Sought: one of 11 crystals of space group P3m1 with an effective electron mass of 0.099 mₑ, within 0.020 mₑ. Candidates are calculated one at a time with optB88-vdW in SIESTA. The table gives the minimum direct gap of every candidate from earlier calculations.

| candidate | minimum direct gap (eV) |
|---|---|
| ZnBeS2 | 3.28 |
| HgPbS2 | 1.11 |
| Sc2Te2ICl | 1.41 |
| Sb2Te2ICl | 0.64 |
| TiHgCO | 1.98 |
| Zn2Cd3HgS6 | 0.75 |
| Zn3SeS2 | 1.38 |
| YScAlN3 | 1.58 |
| Bi2Te2ICl | 1.01 |
| Ga3InSeS3 | 0.81 |
| AlGa2AsP2 | 1.05 |

Earlier results for crystals of space group P3m1 show that a larger minimum direct gap mostly goes with a larger effective electron mass. This guides the choice of candidates.

1. Starting with HgPbS2 gives an effective electron mass of 0.237 mₑ.
2. Too high. Next is a crystal with a smaller minimum direct gap: Zn2Cd3HgS6, at 0.75 eV. It gives 0.107 mₑ.

That is close enough to the target, and this crystal is the one looked for.